### Screening crystals that contain yttrium by band gap

This search runs through 13 crystals that contain yttrium, one calculation at a time, until one has a band gap of 2.99 eV, within 0.10 eV. All calculations use PBE in CP2K 2026.2.

Previous calculations have established the mean nearest-neighbour distance of every candidate. These values are collected in the following table.

\begin{tabular}{lrr}
\hline
candidate & structure & mean nearest-neighbour distance (Å) \\
\hline
LaYV2O8 & I-4m2 & 1.84 \\
LaYCu2O4 & C2/m & 1.97 \\
YGa2InN4 & P-42m & 2.07 \\
YScSi2O7 & C2 & 1.74 \\
YNbPb2O6 & Fm-3m & 2.22 \\
La2YAlO6 & Pm & 2.06 \\
YAuAs2 & P4/nmm & 2.86 \\
Li4YSbO6 & C2 & 2.08 \\
Y2SeO2 & I4/mmm & 2.45 \\
Y2ScTaO7 & Cmmm & 2.09 \\
La2Y2N3F3 & Pm & 2.34 \\
YAl3N4 & Pm & 1.93 \\
RbYTe2 & P6\_3/mmc & 3.26 \\
\hline
\end{tabular}

For crystals that contain yttrium, earlier results suggest a useful rule: where the mean nearest-neighbour distance is larger, the band gap is mostly smaller. This helps decide which candidate to try.

First in line is Y2SeO2, with a result of 2.11 eV.

To bring the value up toward the target, we take Li4YSbO6, with a smaller mean nearest-neighbour distance of 2.08 Å. Its result is 3.01 eV.

That result lies within the tolerance, which makes this crystal the one being sought. The search ends after two runs.